### Selecting from crystals of the CsCl type by their densities

The target is a density of 10.27 g/cm³, with a tolerance of 0.30 g/cm³, and the candidates are 11 crystals of the CsCl type. Their density is calculated one by one with PBE in GPAW 26.7.0. The known values of the mean atomic mass for the candidates are collected in the following table.

| candidate | mean atomic mass (u) |
|---|---|
| MgTl | 114.3 |
| NaF | 21.0 |
| PdSi | 67.3 |
| InRh | 108.9 |
| ZnCu | 64.5 |
| YRh | 95.9 |
| TiPt | 121.5 |
| GaRu | 85.4 |
| AlPt | 111.0 |
| ZrAl | 59.1 |
| AgW | 145.9 |

For crystals of the CsCl type, it is known from earlier results that the mean atomic mass and the density mostly rise together: those with a higher mean atomic mass tend to have a higher density. This served as a guide in choosing. The first calculation is made for AlPt and gives 12.46 g/cm³. The value exceeds the target, and the search therefore moves to a lower mean atomic mass. For GaRu, with a mean atomic mass of 85.4 u, the result is 10.21 g/cm³. With this result the search is complete: this crystal is the one that was looked for, and it took two runs to find it.